I looked for the pressure that brings the volume per atom of Ba3Ti2TaO9 (P4/mmm) to 12.343 Å³, within 0.030 Å³, using PBEsol in VASP 6.6.1. The calculations can only be done at 0, 3, 6 and 9 GPa. Any answer has to come from that set.

The first setting tried is 3 GPa, which gives 12.728 Å³. The value so far is too high. Since pressure lowers the volume per atom, the next setting to try is 9 GPa, which gave 12.359 Å³. That's within the tolerance, so the search is done.